Screening crystals of space group I-42d for a target density

Sought here is a crystal among 13 crystals of space group I-42d with a density of 4.858 g/cm³, within 0.080 g/cm³. Values come from SevenNet-0 in SevenNet, one candidate at a time. Already known for every candidate is its mean atomic mass, given here.

| candidate | mean atomic mass (u) |
|---|---|
| CdSnP2 | 73.27 |
| ZnGeP2 | 49.99 |
| GaCuSe2 | 72.80 |
| MnCdSe2 | 81.32 |
| La4PbSb2 | 143.77 |
| MnCdTe2 | 105.64 |
| GeO2 | 34.88 |
| CdSiAs2 | 72.58 |
| CdSiP2 | 50.61 |
| MgSiN2 | 20.10 |
| AlAgS2 | 49.74 |
| CdGeP2 | 61.75 |
| ZnBeSe2 | 58.08 |

Earlier results for crystals of space group I-42d show that those with a higher mean atomic mass mostly have a higher density. This guides the choice.

1. A first calculation, for AlAgS2, returns 3.792 g/cm³.
2. Since the result falls short of the target, MnCdSe2 follows, with a higher mean atomic mass of 81.32 u, and yields 4.854 g/cm³.

The search ends here, after two runs: this crystal meets the target, 4.858 g/cm³.